The biaxial strain in the (001) plane is varied until the minimum direct gap of Si3GeO8 (P2/m) comes to 5.3 eV, within 0.1 eV. The runs use HSE06@PBE in GPAW. The structures come from an earlier relaxation with PBE. A run can be set up at -1, 0, +1 and +2 %, but not at any other setting.

At 0 %, the first value is 5.5 eV. This is above the target, and one run cannot tell which way to move. A second run at -1 % gives 5.7 eV. By a linear estimate from the last two runs, the target lies at about +1.0 %. The next run uses the nearest setting, +1 %, and gives 5.3 eV. This result is close enough to the target, so no further run is needed.